The task is to find the shear strain between [010] and [100] at which ZrHf3O8 (Amm2) has a band gap of 4.38 eV, allowing a deviation of 0.01 eV. To do so, we perform calculations with PBE in VASP 6.6.1. Only the settings 0, +1.12, +2.25 and +3.38 % are available for the calculations.

We begin at 0 % and obtain 4.40 eV.

Since the first run sat at the edge of the available settings and its value was too high, the remaining settings all lie on one side. Of these, +1.12 % is tried next and gives 4.38 eV.

With this result the target is met within the tolerance. In total the search required two runs.